# Selecting one of the films that contain tungsten by its surface energy

The question is which of the 14 films that contain tungsten reaches a surface energy of 1.14 J/m² within 0.09 J/m². Each candidate gets its own calculation with PET-MAD-S 1.6 in UPET 0.3.1.

The table below gives the mean nearest-neighbour distance of each candidate, taken from earlier calculations.

```
candidate       crystal structure    film  mean nearest-neighbour distance (Å)
HfWN2(11-20)                P-6m2   4.4 Å                               2.1018
VWCN(11-20)                   R3m   4.6 Å                               2.0074
Nb2WMo2(10-11)               R-3m  11.3 Å                               2.6789
TaW(100)                     Cmmm  11.2 Å                               2.7183
TiWCN(11-20)                 P3m1   5.7 Å                               2.0465
NbW2(100)                  I4/mmm   4.8 Å                               2.6704
W3Mo2(010)                   Fmmm   6.7 Å                               2.6789
TaNbWC3(010)                 Imm2   8.9 Å                               2.1193
Ta2WCN2(010)                 Amm2   8.8 Å                               2.1401
Ta2NbW5(100)               I4/mmm  11.3 Å                               2.7129
NbWSi2Ge2(100)               C2/m   4.1 Å                               2.5294
W3Si5Ge(010)                 Imm2   4.9 Å                               2.4970
HfWO4(001)                   P2_1  15.6 Å                               2.0110
HfTiW2O8(010)                Cmmm   6.9 Å                               1.9428
```

The candidates are films that contain tungsten. In earlier results for such crystals, a larger mean nearest-neighbour distance mostly went with a higher surface energy. This rule guides the search.

The search starts with VWCN(11-20). The result is 2.71 J/m².

Since this exceeds the target, the search moves to a smaller mean nearest-neighbour distance. HfTiW2O8(010) has 1.9428 Å and gives 1.08 J/m².

Its value meets the target of 1.14 J/m². This is the crystal that was looked for.